Runs at different values of the pressure were performed with SevenNet-l3i5+D3(BJ) in SevenNet 0.13.0 in order to bring the volume per atom of K2Na2I2O (I4/mmm) to 26.76 Å³, within 0.30 Å³. The settings accessible to the calculations are restricted to 0, 1, 2 and 4 GPa.

The initial run is performed at 2 GPa and gives 27.57 Å³. It is known that pressure lowers the volume per atom. With the value so far too high, 4 GPa was therefore calculated next, giving 25.93 Å³. No setting was found within the tolerance. The target, 26.76 Å³, falls between the values for the neighbouring settings 2 GPa and 4 GPa, of which 2 GPa comes closest with 27.57 Å³. A straight line between them gives the target at approximately 3.0 GPa.